We ask at which pressure the volume per atom of CoNi2PdSi8 (Cm) reaches 13.021 Å³, within 0.020 Å³. PBEsol calculations in VASP 6.6.1 answer this. Calculations are available only at 0, 1.5, 3 and 6 GPa.

A first run at 3 GPa yields 13.244 Å³.

The value so far is too high. Since pressure lowers the volume per atom, the next run uses 6 GPa. It gives 13.027 Å³.

This value is close enough to 13.021 Å³. The search is complete after two runs.